At which pressure does the mean nearest-neighbour distance of TiNbCl6 (Fm-3m) come to 2.3441 Å, within 0.0030 Å? Calculations with PET-OMAD-S, performed in UPET, are used to answer this. Only the following settings can be evaluated: 0, 1, 2 and 4 GPa.

The starting point is 0 GPa. The result there is 2.3715 Å. The value so far is too high. Since pressure usually brings the atoms closer together, the next run uses 2 GPa, which gives 2.3436 Å. This satisfies the tolerance, and the search is concluded.